The target is a minimum direct gap of 0.656 eV for Cd5Se2S3 (R3m), with a tolerance of 0.005 eV. The setting varied is strain along [0001] under uniaxial stress, and each point is calculated with PBE+D4 in CP2K. Only -0.75, 0, +0.75 and +1.5 % can be used as settings for the runs.

The search begins at 0 %, with a result of 0.640 eV. With the value too low and only one point so far, the next calculation is placed at -0.75 %, which yields 0.666 eV. No setting meets the target. Adjacent settings -0.75 % and 0 % give results on either side of 0.656 eV, neither within the tolerance. With 0.666 eV, -0.75 % is the closer of the two. A linear estimate between them places the target at about -0.46 %.